For Cs2TlNiF6 (Fm-3m), we vary the pressure and calculate the maximum atomic spin moment with PBEsol in GPAW until it meets 0.962 μB, within 0.007 μB. Before these calculations, we relax all crystal structures with LDA. Only the settings 0, 5, 10 and 15 GPa are available for runs.

A first run at 5 GPa returns 1.037 μB. The value lies above the target. A single run gives no direction, so we try 15 GPa next and obtain 1.107 μB. The direction of the last step is wrong. A run on the other side, at 0 GPa, yields 0.966 μB. That is within the tolerance, which ends the search after three runs.

The table below gives each run in turn, in the order in which it was made.

```
pressure (GPa)	max. spin moment of an atom (μB)
5	1.037
15	1.107
0	0.966
```